Density of LaYAl2O6 (R32) as a function of strain along [0001] under uniaxial stress

The question addressed is at which strain along [0001] under uniaxial stress the density of LaYAl2O6 (R32) comes to 5.908 g/cm³, within 0.007 g/cm³. It is answered with PBE calculations in VASP 6.6.1. No settings other than -3, -2, -1 and 0 % can be used for runs.

A value of 5.813 g/cm³ results from the initial run at 0 %.

The value obtained so far is too low. Since stretching a crystal usually lowers its density, −2 % was run next, and 5.888 g/cm³ was obtained.

A straight-line estimate through the last two points gives about −2.5 %. The nearest available setting is −3 %, and it yields 5.925 g/cm³.

Neither −3 % nor −2 % gives a result within the tolerance, although the target of 5.908 g/cm³ lies between them and no setting exists between the two. The best of them is −3 %, at 5.925 g/cm³. A straight line between their results meets 5.908 g/cm³ at about −2.5 %.